This section finds the strain along [010] under uniaxial stress giving Zn4SiGe3N8 (P1) a volume per atom of 11.699 Å³, within 0.010 Å³, using PET-OMAD-S calculations in UPET. The permitted settings are -2.4, -1.2, 0, +1.2 and +2.4 %. No other values can be requested.

A first calculation at 0 % gives 11.635 Å³.

The current value is too low. Since stretching a crystal usually gives it more volume, the next setting is +2.4 %, which gives 11.771 Å³.

From the last two points, a straight line predicts the target at about +1.1 %. Running at +1.2 %, the nearest available value, gives 11.703 Å³.

That lies within the tolerance, so no further runs are made.